We want to know at which pressure the lattice parameter c of MnNi (Amm2) comes to 4.185 Å, allowing a deviation of 0.005 Å. Calculations with PBEsol in VASP give the answer. You may choose only among 0, 5, 10 and 15 GPa, since no other settings can be run.

At 0 GPa, the first run gives a value of 4.261 Å. At this point the value is too high. It is known that pressure usually shortens the lattice parameters, so the search moves to 10 GPa. The result there is 4.197 Å. The last step went the right way but not far enough. The next run goes further, to 15 GPa, and gives 4.170 Å. Since 10 GPa and 15 GPa are neighbours and their results bracket 4.185 Å without either being close enough, no setting satisfies the tolerance. We report 10 GPa as the closest, with 4.197 Å, and note that linear interpolation gives about 12.2 GPa for the target.